## The lattice parameter c of Zr2HfO6 (I4/mmm) and the pressure that delivers it

The aim here is to find the pressure at which Zr2HfO6 (I4/mmm) has a lattice parameter c of 15.1221 Å, give or take 0.0060 Å, using calculations with PET-OMAD-S in UPET. Only certain settings are open to the calculations here, namely 0, 1.5, 3 and 6 GPa.

We begin at 0 GPa, which yields 15.1479 Å.

So far the value is too high. Since pressure usually shortens the lattice parameters, the next setting to try is 1.5 GPa, which gives 15.1186 Å. That lies within the tolerance, and no further runs are needed.